The question here concerns NbAs (I4_1md): what biaxial strain in the (110) plane brings its strain normal to the plane to -0.4 %, give or take 0.1 %? Calculations with PBEsol, carried out in Quantum ESPRESSO 7.5, provide the answer. For this question we are restricted to runs at -2, -1, +1 and +2 %.

A first calculation at -1 % returns 0.4 %. The result up to this point is too high. It is known that a crystal that is stretched in a plane usually gets thinner across it, so the setting has to be shifted accordingly, and with +1 % the calculation gives -0.4 %. That is within the tolerance around the target of -0.4 %, which brings the search to an end.